Goal: find the biaxial strain in the (001) plane at which the mean nearest-neighbour distance of ScBSe3 (I-4m2) reaches 2.38 Å, within 0.01 Å. Calculations with PBE in VASP answer this. Possible settings: -1.5, 0, +1.5 and +3 % only.

First run at 0 % gives 2.33 Å.

Current result too low, and stretching a crystal usually moves its atoms apart, so the search moves to +3 %. Result: 2.38 Å.

Target reached within the tolerance after two runs, so no further runs are needed.